In this exercise, the biaxial strain in the (001) plane is varied until the volume per atom of SrFe2P4O14 (P-1) lies within 0.04 Å³ of 12.53 Å³. The volume per atom is calculated with PBEsol in VASP. Keep in mind that calculations are possible at -3, -1.5, 0, +1.5 and +3 % only.

The first run, at +3 %, gives 12.72 Å³.

So far the result is too high, and it is known that stretching a crystal usually gives it more volume. The search therefore continues with +1.5 % and obtains 12.50 Å³.

This result lies within the tolerance, and the search ends here.

If one interpolates between the runs, 12.53 Å³ itself falls at about +1.70 %.